Search across sheets that contain tellurium for a given electron affinity

The aim is to find, among 16 sheets that contain tellurium, one with an electron affinity of 4.39 eV within 0.06 eV. Candidates are calculated one by one using PBE in CP2K 2026.2. For reference, the table below lists the band gap of every candidate, taken from earlier calculations.

```json
[
  {"candidate": "Y2Te2S", "band gap (eV)": 0.703},
  {"candidate": "VTe2", "band gap (eV)": 0.338},
  {"candidate": "Ge2TeSe", "band gap (eV)": 0.987},
  {"candidate": "TeO2", "band gap (eV)": 2.328},
  {"candidate": "Bi2Sb2Te2SeS3", "band gap (eV)": 0.979},
  {"candidate": "Bi4Sb2Te9", "band gap (eV)": 0.664},
  {"candidate": "Ge4TeSe3", "band gap (eV)": 1.019},
  {"candidate": "Hf6Te5SeS6", "band gap (eV)": 0.501},
  {"candidate": "GeSn3TeSe2S", "band gap (eV)": 1.083},
  {"candidate": "BiTeCl", "band gap (eV)": 1.744},
  {"candidate": "Hf3TeSe2S3", "band gap (eV)": 0.704},
  {"candidate": "P2Te2S", "band gap (eV)": 0.733},
  {"candidate": "W3Te2S4", "band gap (eV)": 1.478},
  {"candidate": "ZrHf3TeSe7", "band gap (eV)": 0.168},
  {"candidate": "GeSnSb4Te8", "band gap (eV)": 0.527},
  {"candidate": "ZrHf2TeSe4S", "band gap (eV)": 0.185}
]
```

For sheets that contain tellurium, earlier calculations indicate that a smaller electron affinity mostly accompanies a larger band gap. The candidates are ranked accordingly. The calculation for Bi2Sb2Te2SeS3, the first candidate, yields an electron affinity of 5.30 eV. The result lies above the target. We therefore move to a larger band gap and try BiTeCl (1.744 eV), which gives 4.37 eV. With this result inside the tolerance, the crystal sought has been found.